Among 14 crystals that contain nitrogen, one with a minimum direct gap of 1.45 eV is wanted, to within 0.10 eV. The minimum direct gap is obtained for each candidate in turn with LDA, using SIESTA. Each structure had first been relaxed with r2SCAN. The mean atomic mass of each candidate is already known and is listed below.

<table>
<tr><th>candidate</th><th>structure</th><th>mean atomic mass (u)</th></tr>
<tr><td>Zr3Sn3N8</td><td>R3</td><td>53</td></tr>
<tr><td>Al5In3N8</td><td>P3m1</td><td>37</td></tr>
<tr><td>ScAl3Ga4N8</td><td>Pm</td><td>32</td></tr>
<tr><td>Sc2AlBN4</td><td>Pm</td><td>23</td></tr>
<tr><td>AlGaInN3</td><td>Imm2</td><td>42</td></tr>
<tr><td>Sc2InN3</td><td>I4/mmm</td><td>41</td></tr>
<tr><td>Mg2SbN3</td><td>Cmc2_1</td><td>35</td></tr>
<tr><td>ZnH8Br2N4</td><td>C2/m</td><td>19</td></tr>
<tr><td>MgSiGeSnN4</td><td>Cm</td><td>37</td></tr>
<tr><td>Zr3Ge3N8</td><td>P-6</td><td>43</td></tr>
<tr><td>Y6ScGaN8</td><td>P2/m</td><td>48</td></tr>
<tr><td>Y2ScIn3N6</td><td>C2</td><td>54</td></tr>
<tr><td>Al3In2N5</td><td>Immm</td><td>38</td></tr>
<tr><td>YAl2N3</td><td>C2/c</td><td>31</td></tr>
</table>

In earlier results for crystals that contain nitrogen, a smaller minimum direct gap was mostly found where the mean atomic mass was higher. This relation, limited to crystals that contain nitrogen, is used to select candidates.

1. The first calculation, for Al3In2N5, yields 2.09 eV.
2. Too high, so the search moves to a higher mean atomic mass. Zr3Ge3N8, at 43 u, yields 1.38 eV.

The crystal sought has therefore been found, after two runs.